We look for the thickness of a film with (10-10) faces that gives ZrTi2 (P6/mmm) a density of states near the Fermi level of 1.36 states/eV per atom, to within 0.04 states/eV per atom. Each run is a WC calculation in FLEUR. Before these calculations, the crystal structures had been relaxed with another method, PBEsol. Each run must use one of the listed settings. These are 4, 8.1, 12.1 and 16.1 Å.

At 12.1 Å, the first run gives 1.43 states/eV per atom. The result is too high. One run says nothing about direction. So 8.1 Å is tried. The result is 1.71 states/eV per atom.

Wrong direction. We turn around and try 16.1 Å, which gives 1.34 states/eV per atom. It meets the tolerance. In total the search took three runs.